Problem: at which biaxial strain in the (0001) plane does the mean nearest-neighbour distance of La2ScIn9 (P-3m1) reach 3.220 Å, to within 0.001 Å? We answer this with SevenNet-l3i5 calculations in SevenNet 0.13.0. Keep in mind that calculations are available only at 0, +1, +2 and +3 %, so the answer has to be one of these settings.

The calculation at 0 % comes out at 3.223 Å. Result of the first run, at an extreme setting: too high. Settings on one side are therefore excluded, and +1 % is run next. It gives 3.219 Å. That is within the tolerance, which ends the search after two runs.